## Matching a desired mean nearest-neighbour distance within crystals of space group R3m that contain phosphorus

A crystal with a mean nearest-neighbour distance of 2.53 Å, within 0.04 Å, is sought among 14 crystals of space group R3m that contain phosphorus. One candidate at a time is calculated with PET-OMat-S in UPET 0.3.1. The table gives the known mean atomic mass for every candidate.

```
candidate   mean atomic mass (u)
Al2B3P5                    24.13
In4BAs2P3                  71.29
Cr3PO7                     27.18
Ga3B2P5                    38.57
In4SbAs2P                  95.23
GaIn6P7                    69.68
BeSiP2                     24.76
GaInP2                     61.62
In7AsP6                    76.04
Al4SbAsP2                  45.82
Y2CdP2Br2                  73.14
In5Sb4P                   109.21
Al2In2As3P                 67.42
B4AsPN2                    22.14
```

Among crystals of space group R3m that contain phosphorus, a higher mean atomic mass mostly goes with a larger mean nearest-neighbour distance. This is known from earlier results. We use it to choose the next candidate.

The first candidate is Ga3B2P5, with a mean nearest-neighbour distance of 2.15 Å.

Too low a result calls for a higher mean atomic mass. The candidate GaIn6P7, at 69.68 u, gives 2.53 Å.

The result agrees with the target of 2.53 Å within the tolerance. This crystal is the one looked for.